Candidates from crystals of space group P3m1 for a required elastic constant C12

Candidates: 14 crystals of space group P3m1. Wanted: an elastic constant C12 of 50 GPa, allowing 7 GPa. Each is calculated in turn with SevenNet-l3i5 in SevenNet.

The candidates and their volumes per atom, known from earlier runs:

```
candidate,volume per atom (Å³)
In2CO,16.8
Al3NiCu,14.3
ZrTaNb2N4,11.2
Al3As2P,22.5
Ta2VWP4,15.1
Cd4Hg2TeSe5,31.3
ScIn3N4,15.7
Ti3V3Si2C4,11.3
Ta2NbCN2,11.2
CrW7N8,10.0
TiSi2SnC2,15.3
Al5Ni2Cu2Pt,14.4
Si3Sn4C,25.0
ZrTi2Nb3N6,10.8
```

For crystals of space group P3m1, a larger volume per atom has mostly gone with a lower elastic constant C12 in earlier results. This guides the choice here.

Run 1: Ta2NbCN2, with an elastic constant C12 of 223 GPa. That is above the target. Moved to a larger volume per atom with Si3Sn4C, at 25.0 Å³. Result: 40 GPa. The last two results, joined by a straight line, meet the target at a volume per atom of about 24.2 Å³. Of the remaining crystals, Al3As2P (22.5 Å³) is closest. It gives 52 GPa. This is the crystal sought (target 50 GPa). Search stopped after three runs.